Our target is a density of 4.38 g/cm³ for Ga2InP3 (Imm2), within 0.01 g/cm³, and the setting to vary is the biaxial strain in the (001) plane. Each run is a PET-MAD-S 1.6 calculation in UPET. Only certain settings are open to the calculations here, namely -2, -1, 0, +1 and +2 %.

At -1 %, the starting point, the result is 4.43 g/cm³. So far the value is too high. Since stretching a crystal usually lowers its density, the next setting to try is 0 %, which gives 4.38 g/cm³. That is within the tolerance, so the search stops here.